The task is to find the biaxial strain in the (001) plane at which MgGeO3 (C2/m) has a band gap of 4.62 eV, within 0.03 eV. The runs use HSE06@PBE in GPAW. The crystal structures were relaxed beforehand with another method, PBEsol. Results can be obtained for -3, -1.5, 0, +1.5 and +3 %, and for no other settings.

Run one is made at 0 % and gives 4.45 eV. Since the value is too low and a single run gives no direction, a second run follows at +1.5 %, with 4.32 eV. A straight line through the last two runs reaches the target at about -2.0 %. The nearest available setting is -1.5 %, which gives 4.60 eV. This is within the tolerance, so the search ends here.

Each run mentioned above appears in the following table, in the order it was made.

| strain (%) | band gap (eV) |
|---|---|
| 0 | 4.45 |
| 1.5 | 4.32 |
| -1.5 | 4.60 |